# Searching films that contain iodine for a given electron affinity

Which of these 8 films that contain iodine has an electron affinity of 2.1 eV, within 0.1 eV? We find out by calculating one candidate after another with LDA in GPAW 26.7.0. Before these calculations, the structures had been relaxed with PBEsol.

For every candidate, the band gap is available from earlier calculations. They are listed below.

```
candidate	crystal structure	film	band gap (eV)
BaSrI2F2(010)	P2_1/m	9.1 Å	4.013
Hg2AsI(11-20)	R3m	4.5 Å	2.018
Li3Cu2I5(110)	–	10 Å, Cu at the surface	1.481
Li3Ag2I5(110)	–	10 Å, Ag at the surface	1.589
Na3I2Br(11-20)	P-6m2	8.6 Å	3.426
InI(010)	Cmcm	6.2 Å	2.028
LiI(110)	–	10 Å, Li at the surface	3.442
CsTlICl(110)	P4mm	13.7 Å	2.760
```

Earlier results on films that contain iodine link the two properties. Where the band gap is larger, the electron affinity is mostly smaller, and this guides which candidate to try. The first run, for Na3I2Br(11-20), gives 3.0 eV. Above target. Next is BaSrI2F2(010), with a larger band gap of 4.013 eV. Result: 2.1 eV. That matches the target of 2.1 eV, so this crystal is the one, found after two runs.